### Screening crystals of four elements by elastic constant C33

Among 8 crystals of four elements, we look for an elastic constant C33 of 307.2 GPa with a tolerance of 9.0 GPa. The elastic constant C33 of each candidate is calculated with PBEsol in the unnamed code, one at a time.

Earlier calculations give the volume per atom of each candidate, as listed below.

| candidate | structure | volume per atom (Å³) |
|---|---|---|
| La2TiRuO6 | P4/mmm | 12.0 |
| Ba3In2Cl2O5 | I4/mmm | 18.5 |
| Ba2NbFeO6 | P4/mmm | 13.0 |
| AlGaSbAs | P3m1 | 25.7 |
| Zn2AlAgS4 | I-42m | 19.9 |
| ZrTaNbRu3 | P4mm | 16.0 |
| AlGaIn2S6 | P-6m2 | 20.7 |
| SrCaRu2O6 | P4/mmm | 11.8 |

Among crystals of four elements, a larger volume per atom mostly goes with a lower elastic constant C33, as earlier results show. We use this to choose among the candidates.

The first candidate is Ba3In2Cl2O5. Its elastic constant C33 comes out as 88.6 GPa. This is too low, so the next candidate should have a smaller volume per atom. We take SrCaRu2O6, whose volume per atom is 11.8 Å³. It gives 312.4 GPa. This crystal meets the target of 307.2 GPa within the tolerance. The search ends here, after two runs.